### Which of the crystals of space group C2/m has the wanted volume per atom

Goal: a volume per atom of 11.98 Å³, with a tolerance of 0.50 Å³. Candidates: 12 crystals of space group C2/m. Method: PBEsol in VASP, one crystal per run.

The mean atomic mass is already known for every candidate:

| candidate | mean atomic mass (u) |
|---|---|
| Sb2S5 | 57.69 |
| Al3Cu4 | 47.88 |
| Li2InBiS4 | 58.24 |
| Co2As2O7 | 34.52 |
| Na6I5Cl | 67.32 |
| Nb6CN5 | 53.29 |
| Al5Cu3Ag2 | 54.13 |
| CaHfMn4Si4 | 55.07 |
| CsNdNi4As4 | 81.16 |
| Li3Co2NiO6 | 24.45 |
| Ca2MgC3N6 | 18.71 |
| Pt2WSnS8 | 79.10 |

For crystals of space group C2/m, a higher mean atomic mass has mostly come with a larger volume per atom in earlier results, and the choice uses this.

First up: Li2InBiS4. Result: 19.54 Å³. Above target, so Co2As2O7 is chosen for its lower mean atomic mass of 34.52 u. It yields 11.64 Å³. Done in two runs: this crystal is the one that was looked for.